Finding the pressure that gives C (diamond) a chosen volume per atom

Suppose we need the volume per atom of C (diamond) to be 5.552 Å³, to within 0.008 Å³. At which pressure does that happen? Calculations with SCC-DFTB in DFTB+ can tell us. You cannot pick any value you like here. Runs are possible at 0, 4, 8, 12 and 16 GPa, and at no other settings.

Our first try is at 12 GPa, and it gives 5.510 Å³. So far the value is too low. Since pressure lowers the volume per atom, the next setting should lie on the side this points to, so we try 4 GPa. It gives 5.587 Å³. Using a straight line through the two latest results, the estimate is about 7.6 GPa. The closest setting we can use is 8 GPa, and it yields 5.548 Å³. Here the result matches the target of 5.552 Å³ within the tolerance, and the search ends.

To keep track of what we did, the next table gathers each run in the order it was made.

\begin{tabular}{lr}
\hline
pressure (GPa) & volume per atom (Å³) \\
\hline
12 & 5.510 \\
4 & 5.587 \\
8 & 5.548 \\
\hline
\end{tabular}